The aim is to find, among 8 crystals that contain oxygen, one with an effective hole mass of 1.2 mₑ within 0.1 mₑ. Candidates are calculated one after the other with RPBE in Quantum ESPRESSO 7.5. All calculations start from structures relaxed with r2SCAN. Earlier calculations give the band gap for every candidate, as shown in the following table.

| candidate | band gap (eV) |
|---|---|
| Mg2Zn3Cd3O8 (Pm) | 0.72 |
| ZnO (P4_2/mnm) | 0.98 |
| YTaO4 (P2/c) | 4.17 |
| MgO (P4_2/mnm) | 3.75 |
| BeO (P4_2/mnm) | 7.46 |
| LaTaO4 (P2/c) | 4.05 |
| Ba2ZrTiO6 (Fm-3m) | 2.42 |
| SiSn3O8 (Immm) | 1.58 |

Earlier results for crystals that contain oxygen show that those with a larger band gap mostly have a larger effective hole mass. This trend guides the choice of candidates.

The first candidate is ZnO, with an effective hole mass of 0.5 mₑ. This lies below the target. With its larger band gap of 3.75 eV, MgO is calculated next and gives 2.0 mₑ. A straight line through the last two results puts the target at a band gap of about 2.27 eV. Of the remaining candidates, Ba2ZrTiO6 comes nearest (2.42 eV) and gives 1.2 mₑ. This crystal meets the target of 1.2 mₑ within the tolerance, and the search stops.